Calculations with r2SCAN in the unnamed code are used to find which of 10 crystals that contain zinc has a minimum optical phonon frequency of 69.91 cm⁻¹ to within 3.00 cm⁻¹, treating one candidate at a time.

The volume per atom of each candidate is known from earlier calculations and is listed below.

```
candidate,structure,volume per atom (Å³)
ZnCdSi2As4,I-4,22.70
ZnAl2Se4,I-4,24.18
V2Zn5In,C222,15.58
Ca2ZnO3,P-3m1,12.25
ZnCd3HgS5,Cm,24.22
ZnBeSe2,Pmn2_1,19.82
ZrZnCu2Se4,I-42m,23.09
ZnGa2SnN4,I-42m,12.37
Mg2ZnC3N6,C2/m,10.77
Mg3ZnIn2,P-62m,21.74
```

In earlier results for crystals that contain zinc, the volumes per atom and minimum optical phonon frequencies mostly move in opposite directions: a larger volume per atom goes with a lower minimum optical phonon frequency. The search draws on this.

Beginning with ZnGa2SnN4, the calculation yields a minimum optical phonon frequency of 165.35 cm⁻¹. The result lies above the target. Moving to a larger volume per atom, the next candidate is ZnCd3HgS5 (24.22 Å³), which gives 26.67 cm⁻¹. A linear estimate through the last two points indicates a volume per atom of about 20.53 Å³ for the target. The remaining candidate nearest to this is ZnBeSe2, at 19.82 Å³, which gives 69.06 cm⁻¹. The crystal thus meets the target of 69.91 cm⁻¹, and the search concludes.